MgH2 (CdCl2 type): adjusting isotropic strain to obtain a required pressure

At which isotropic strain does the pressure of MgH2 (CdCl2 type) reach 1.36 GPa, within 0.60 GPa? This is determined here through PBE+D3(BJ) calculations in the unnamed code. Results can be obtained at -5.78, -4.26, -1.33 and +1.7 %. Intermediate or additional settings are not available.

A first calculation is made at +1.7 %, with the result -1.85 GPa.

At this stage the result is too low. It is known that compressing the lattice raises the pressure. The search therefore moves to -4.26 %, where the value is 6.57 GPa.

A linear estimate from the last two results places the target near -0.6 %. At -1.33 %, the closest setting available, the value is 1.74 GPa.

With this result inside the tolerance, the search stops.